Problem: find one of 10 crystals that contain selenium with a band gap of 1.540 eV, allowing 0.080 eV. Calculations use SCAN+rVV10 in VASP 6.6.1, one candidate at a time. From earlier calculations, the candidates have the following formation energy:

```
candidate   structure  formation energy (eV/atom)
NiSe        rock salt                       -0.17
Zn3CdSe4        P-4m2                       -0.73
CdSnPb2Se4        R3m                       -0.51
SeO2             Aea2                       -0.65
GeSe        CsCl type                        0.23
CdSe        NiAs type                       -0.55
Mg2TeSe         I-42d                       -1.19
YInSeS            R3m                       -1.56
MgCd2SeS2        Imm2                       -1.02
CdSe         P6_3/mmc                       -0.57
```

The choice is guided by a trend seen in earlier results for crystals that contain selenium: a higher formation energy mostly comes with a smaller band gap.

Start with GeSe. The result is 0.000 eV.

This is too low, so a crystal with a lower formation energy is tried next: CdSe (P6_3/mmc), whose formation energy is -0.57 eV/atom. It gives 0.595 eV.

The result falls short of the target. We therefore choose Mg2TeSe, whose formation energy is lower (-1.19 eV/atom), and obtain 2.958 eV.

Drawing a straight line through the last two points gives a target formation energy of about -0.82 eV/atom. The candidate closest to this is Zn3CdSe4, with -0.73 eV/atom. It yields 1.467 eV.

Since this agrees with the target 1.540 eV, the crystal sought has been found.